Adjusting the biaxial strain in the (10-10) plane to obtain a chosen Fermi velocity for TaNbC2 (P-6m2)

The aim of this part is to find the biaxial strain in the (10-10) plane at which the Fermi velocity of TaNbC2 (P-6m2) reaches 3.724 ×10⁵ m/s, to within 0.008 ×10⁵ m/s, using AM05 calculations in VASP 6.6.1. The geometries were not relaxed as part of these calculations, but had been relaxed beforehand with PBEsol. Only the settings 0, +0.75, +1.5 and +2.25 % were available for the runs.

At +0.75 %, the first calculation gives 3.699 ×10⁵ m/s. This is too low, and one run alone does not show which way to go, so a second run was made at +2.25 %, which gives 3.613 ×10⁵ m/s. A straight line through the last two runs reaches the target at about +0.31 %, so the next run was made at the nearest available setting, 0 %, which gives 3.738 ×10⁵ m/s. Neither 0 % nor +0.75 % meets the tolerance, although the target of 3.724 ×10⁵ m/s lies between their results and the two settings are neighbours. The closest result is 3.738 ×10⁵ m/s, from 0 %. Drawing a straight line between both results gives about +0.27 % for the target.